Using PBE in Quantum ESPRESSO 7.5, we calculate the lattice parameter a of one candidate after another from 11 crystals with the rutile structure until one comes within 0.080 Å of 4.896 Å. The table below gives the mean atomic mass of each candidate, which is known in advance.

| candidate | mean atomic mass (u) |
|---|---|
| HfO2 | 70 |
| GeTe2 | 109 |
| MgCl2 | 32 |
| PbCl2 | 93 |
| VO2 | 28 |
| FeCl2 | 42 |
| NbO2 | 42 |
| WO2 | 72 |
| TaO2 | 71 |
| GeS2 | 46 |
| SnI2 | 124 |

Since earlier results for crystals with the rutile structure show the lattice parameter a mostly to be larger when the mean atomic mass is higher, the candidates are chosen with this in mind.

1. We start with WO2. Its lattice parameter a is 5.006 Å.
2. As the result lies above the target, the next choice is HfO2, with a lower mean atomic mass of 70 u. It gives 4.868 Å.

Since this agrees with 4.896 Å, the crystal sought has been found, after two runs.